At which strain along [100] under uniaxial stress does the mean nearest-neighbour distance of TaNb2N3 (Amm2) come to 2.232 Å, within 0.001 Å? We find out with PET-MAD-S 1.6 in UPET 0.3.1. Only a fixed set of settings is available: -1.5, -0.75, 0, +0.75 and +1.5 %.

Run one uses 0 % and yields 2.222 Å. Here stretching a crystal usually moves its atoms apart. Our result is too low, so +1.5 % is the sensible next step. It yields 2.232 Å. This is close enough. We end the search here.